Mean nearest-neighbour distance of SrZrC2I2 (Cm) as a function of biaxial strain in the (001) plane

At which biaxial strain in the (001) plane does the mean nearest-neighbour distance of SrZrC2I2 (Cm) reach 2.274 Å, within 0.001 Å? PBE+D3(BJ) calculations in VASP are used to find out. Runs are available only at 0, +0.8, +1.6 and +2.4 %.

The search starts at +1.6 %, where the value is 2.281 Å.

The last result is too high. Given that stretching a crystal usually moves its atoms apart, the search continues with +0.8 %. The result there is 2.277 Å.

A linear estimate from the last two runs puts the target near +0.20 %. The closest setting available is 0 %, and it yields 2.274 Å.

The search is complete after three runs, since this value is within the tolerance.